Selection of a crystal with a given mean nearest-neighbour distance from crystals of space group I4mm

Among 14 crystals of space group I4mm, a crystal with a mean nearest-neighbour distance of 2.07 Å (tolerance 0.05 Å) is sought. Each candidate is calculated separately with PET-MAD-S 1.6 in UPET.

For guidance, the previously known mean atomic mass of each candidate is listed.

| candidate | mean atomic mass (u) |
|---|---|
| HfMoO5 | 50.6 |
| W2MoSi3Ge3 | 85.1 |
| Ba3CaCl4F4 | 55.8 |
| LaRhSi3 | 65.2 |
| Sn4PbTe4Se | 127.1 |
| LaIrSi3 | 83.1 |
| TiWO5 | 44.5 |
| LaYCuS4 | 59.9 |
| Cs2SnI4BrCl | 111.9 |
| Ir5Sn7 | 149.3 |
| Sc4Al2GaN7 | 28.7 |
| K2SnI4BrCl | 91.1 |
| Rb2SnI4BrCl | 101.4 |
| AlGaInP3 | 50.7 |

For crystals of space group I4mm, earlier results indicate that mean atomic mass and mean nearest-neighbour distance mostly rise together: a higher mean atomic mass goes with a larger mean nearest-neighbour distance. This relation is used to select candidates.

Starting with K2SnI4BrCl, the calculation yields a mean nearest-neighbour distance of 2.97 Å. The value is too high. Sc4Al2GaN7, with its lower mean atomic mass of 28.7 u, is calculated next and yields 2.05 Å. This crystal is the one sought, and the search ends.